Question: which of 10 sheets that contain tellurium has an ionisation energy of 5.013 eV, within 0.020 eV? We calculate the ionisation energy one candidate at a time, using HSE06 in VASP. The crystal structures were relaxed beforehand with PBE+D3(BJ). The band gap of every candidate is already known from earlier calculations. Here they are.

<table>
<tr><th>candidate</th><th>form</th><th>band gap (eV)</th></tr>
<tr><td>BiSb3Te4Se2</td><td>single layer</td><td>1.1</td></tr>
<tr><td>As2Te3</td><td>2 layers</td><td>0.8</td></tr>
<tr><td>GaGeTe</td><td>single layer</td><td>1.6</td></tr>
<tr><td>Mo2TeS3</td><td>2 layers</td><td>1.6</td></tr>
<tr><td>Bi2Te3</td><td>turned 180°, Te over Bi</td><td>1.0</td></tr>
<tr><td>BiSb3Te6</td><td>2 layers</td><td>0.7</td></tr>
<tr><td>ZrGeTe4</td><td>2 layers</td><td>1.0</td></tr>
<tr><td>ZnPTe3</td><td>2 layers</td><td>1.0</td></tr>
<tr><td>InTe</td><td>turned 180°, Te over Te</td><td>1.9</td></tr>
<tr><td>Sc2Te3</td><td>2 layers</td><td>1.0</td></tr>
</table>

We pick candidates using earlier results for sheets that contain tellurium. In that group, band gaps and ionisation energies mostly rise together. First up is Bi2Te3, with an ionisation energy of 5.231 eV. Too high. We move to a smaller band gap and try As2Te3 (0.8 eV). The result is 5.005 eV. This is the crystal the search was after. It took two runs to find it.